Of 8 films that contain arsenic, which reaches an ionisation energy of 5.31 eV, within 0.02 eV? Calculations with LDA in VASP 6.6.1 answer this, one candidate at a time.

The table gives the band gap of every candidate from earlier calculations.

| candidate | crystal structure | film | band gap (eV) |
|---|---|---|---|
| GaAlAs2(010) | Cm | 7.9 Å | 1.492 |
| Ga3SbAsP(100) | Imm2 | 4.0 Å | 0.822 |
| GaIn2As3(100) | I-4m2 | 8.3 Å | 0.791 |
| Al5SbAs3P(11-20) | R3m | 4.0 Å | 1.775 |
| GaAl3As4(010) | Cm | 8.0 Å | 1.549 |
| AlGa4As5(010) | Cm | 4.0 Å | 1.518 |
| Ga2AsP(11-20) | R3m | 7.8 Å | 0.934 |
| Ga2In2As3P(11-20) | R3m | 10.2 Å | 0.722 |

For films that contain arsenic, earlier results link a larger band gap to a higher ionisation energy in most cases. The choice follows this rule. The first candidate is Ga2In2As3P(11-20), with an ionisation energy of 5.14 eV. The value lies below the target, so Ga2AsP(11-20) is chosen for its larger band gap, 0.934 eV. It yields 5.31 eV. This is within the tolerance, and the search stops at this crystal after two runs.